Matching a wanted longitudinal speed of sound within a set of crystals that contain sulfur

We want to find, among 10 crystals that contain sulfur, a crystal whose longitudinal speed of sound is 5.834 km/s, allowing 0.090 km/s. The longitudinal speed of sound is calculated for one candidate after another with PBEsol in GPAW 26.7.0.

Before choosing, we list the volume per atom of each candidate, which earlier calculations have already provided.

<table>
<tr><th>candidate</th><th>structure</th><th>volume per atom (Å³)</th></tr>
<tr><td>LiInS2</td><td>P3m1</td><td>22.5</td></tr>
<tr><td>Zn2HgTeS2</td><td>P3m1</td><td>23.8</td></tr>
<tr><td>Mg2SnS3</td><td>P-3m1</td><td>19.6</td></tr>
<tr><td>FeTeS</td><td>Pmn2_1</td><td>16.6</td></tr>
<tr><td>ZnInCdCuS4</td><td>I-4</td><td>21.3</td></tr>
<tr><td>CdS</td><td>zinc blende</td><td>24.6</td></tr>
<tr><td>ZnAlCdAgS4</td><td>I-4</td><td>21.2</td></tr>
<tr><td>MgCdHgS3</td><td>P3m1</td><td>24.2</td></tr>
<tr><td>BeCd2Te2S</td><td>I-4m2</td><td>26.6</td></tr>
<tr><td>ZnHgSeS</td><td>R3m</td><td>23.9</td></tr>
</table>

For crystals that contain sulfur, earlier results suggest that where the volume per atom is larger, the longitudinal speed of sound is mostly lower. That points us toward the next candidate.

Our first choice is BeCd2Te2S. The result is 3.894 km/s. That is too low, so we turn to a crystal with a smaller volume per atom: Mg2SnS3, whose volume per atom is 19.6 Å³. It gives 5.809 km/s. Mg2SnS3 meets the target with 5.809 km/s, after two runs.